## Strain along the line at right angles to a shortest lattice vector under uniaxial stress as a means of adjusting the mean nearest-neighbour distance of WMoSe4 (single layer)

The aim was to find the strain along the line at right angles to a shortest lattice vector under uniaxial stress that brings the mean nearest-neighbour distance of WMoSe4 (single layer) to 2.5280 Å, within 0.0005 Å. The calculations used Stillinger-Weber in LAMMPS 22 Jul 2025. The calculations are limited to 0, +0.75, +1.5 and +2.25 %.

A first calculation at 0 % yielded 2.5172 Å. So far the result is too low. It is known that stretching a crystal usually moves its atoms apart. The search therefore moves to +1.5 %. There the value is 2.5253 Å.

A straight line through the last two runs reaches the target at about +2.00 %. The nearest available setting is +2.25 %, which gave 2.5281 Å. This meets the tolerance. In total, the search required three runs.